## Target degree of spin polarisation near the Fermi level in crystals that contain ruthenium

We search 8 crystals that contain ruthenium for a degree of spin polarisation near the Fermi level of 23.04 %, within 2.00 %. One candidate is calculated at a time, with WC in SIESTA 5.4.2. The structures used here come from an earlier relaxation with PBE.

For all candidates, the mean atomic mass is known in advance:

```
candidate   structure  mean atomic mass (u)
Ba2ZrRuO6       Fm-3m                  56.3
MnRu3            Cmmm                  89.5
La2VRuO6       P4/mmm                  52.6
Al2CoCuRu2       Cmmm                  63.1
Fe5Pt2Ru         Cmmm                  96.3
NaRu2BiO6          R3                  53.0
SrRu2PbO6       I-42m                  59.3
Co3Cu5Ru2       P-6m2                  69.7
```

Earlier results for crystals that contain ruthenium show that those with a higher mean atomic mass mostly have a lower degree of spin polarisation near the Fermi level. This guides the choice.

Candidate 1 is La2VRuO6, with a result of 64.61 %.

This is too high. So a crystal with a higher mean atomic mass is next: Co3Cu5Ru2, with 69.7 u. It gives 14.91 %.

The last two results give a linear estimate: a mean atomic mass of about 66.9 u. Of the candidates left, Al2CoCuRu2 is closest, at 63.1 u. It gives 23.42 %.

This crystal meets the target of 23.04 %. The search ends here.